Adjusting pressure to set the minimum direct gap of Ba2CdWO6 (Fm-3m)

For Ba2CdWO6 (Fm-3m), the pressure giving a minimum direct gap of 4.120 eV, within 0.009 eV, was sought. The runs used TASK in GPAW. The geometries used here came from an earlier relaxation with PBEsol. Runs were available for 0, 3, 6 and 12 GPa, and only for these.

The run at 12 GPa came first and yielded 3.948 eV. The value from the first run was too low. That run had used an extreme setting, so all remaining settings lay on one side of it, and 3 GPa came next, giving 4.081 eV.

The straight line through the last two points crossed the target at about 0.4 GPa. At 0 GPa, the nearest setting, the result was 4.125 eV. The result lay within the tolerance of the target, so no further runs were made.